Here we want to know what strain along [100] under uniaxial stress brings the uniaxial stress of Ti2AlCu (P2_1/m) to −1.15 GPa, within a tolerance of 0.30 GPa. Each step is a calculation with PBEsol using GPAW. Keep in mind that runs can only be done at the following settings: -2.4, -1.2, +1.2 and +2.4 %.

The first calculation, at −2.4 %, gives −2.36 GPa. So far the value is too low. Since more stretching needs more tensile stress, the next setting should lie on the side this points to, so we try −1.2 %. It gives −1.24 GPa. That is within the tolerance of the target, so the search is finished.